The aim is to find, among 11 crystals of space group R3c, one with a lattice parameter a of 7.0866 Å, to within 0.0800 Å. Candidates are calculated one after another with PBE, using CP2K 2026.2.

Below, the candidates are listed with their known mean atomic masses.

```
candidate  mean atomic mass (u)
ZnGeO3                       37
TiIrO3                       58
AlBiSe3                      95
MgHfO3                       50
MgZrO3                       33
TiRuO3                       39
MgTiO3                       24
LuAlO3                       50
GaBiO3                       65
YAlSe3                       71
NaTaO3                       50
```

Earlier results for crystals of space group R3c show that those with a higher mean atomic mass mostly have a larger lattice parameter a. This guides the choice of the next candidate. We start with MgHfO3. Its lattice parameter a comes out as 5.3148 Å. The result is too low. We move to a crystal with a higher mean atomic mass, AlBiSe3 (95 u), which gives 7.0775 Å. AlBiSe3 meets the target with 7.0775 Å, after two runs.